Question: which biaxial strain in the (0001) plane brings the density of TiFeO3 (R-3) to 4.47 g/cm³, within 0.01 g/cm³? We use PET-OMat-S calculations in UPET 0.3.1 to find out. Only the settings 0, +1, +2 and +3 % can be used for the runs.

We start at 0 %. The result is 4.61 g/cm³.
So far the result is too high. We use a known fact here: stretching a crystal usually lowers its density. This points to +1 %, which gives 4.57 g/cm³.
A straight line through the last two points crosses the target near +3.5 %. The closest setting we can run is +3 %. It gives 4.47 g/cm³.
We are close enough to 4.47 g/cm³ now, so we stop. In total we made three runs.